We sought the biaxial strain in the (100) plane at which the mean nearest-neighbour distance of ZrTi3O8 (P2/m) reaches 1.9683 Å, within 0.0002 Å, using PET-OMAD-S calculations in UPET 0.3.1. Runs can be carried out only at -3, -1.5, 0, +1.5 and +3 %, with no intermediate settings.

At -1.5 %, the initial run returns 1.9605 Å. So far the value is too low. It is known that stretching a crystal usually moves its atoms apart, and the search therefore continues with +1.5 %, for which we obtain 1.9689 Å. The results at -1.5 % and +1.5 % enclose the target, so we continued at 0 % between them, which gives 1.9684 Å. The result lies close enough to 1.9683 Å to fall within the tolerance, and no further runs are needed.